**ScIn2N3 (Cc): finding the share of In replaced by Al that gives the wanted transverse speed of sound**

At what share of In replaced by Al does the transverse speed of sound of ScIn2N3 (Cc) reach 3.94 km/s, within 0.10 km/s? We answer this with MACE-MPA-0 calculations in MACE. Keep the available settings in mind. They are 0, 25, 50, 75 and 100 %, and nothing in between.

Our first setting is 0 %. It gives 2.83 km/s. The first run sat at one end of the settings, and the value was too low. There is nowhere to go but the other way. So the next run uses 50 %, which gives 3.38 km/s.

Right direction, not far enough. We continue to 100 % and get 4.83 km/s. The linear estimate from the last two runs is about 69 %. The nearest setting is 75 %. There we get 3.97 km/s. This is close enough to the target of 3.94 km/s, and we stop after four runs.